Runs with PET-OMAD-S in UPET are used to find the pressure that brings the change in volume per atom of LiNbO3 (R-3c) to −4.932 %, within 0.300 %. Calculations are available only at 4, 8, 12 and 16 GPa.

The search starts at 16 GPa, which gives −8.517 %. Too low at the end of the range: the first run leaves only one side to search. Running 12 GPa next gives −6.747 %.

A linear estimate from the last two runs puts the target near 7.9 GPa. The closest available setting is 8 GPa, which gives −4.787 %. The target is reached at 8 GPa, where the value is −4.787 %.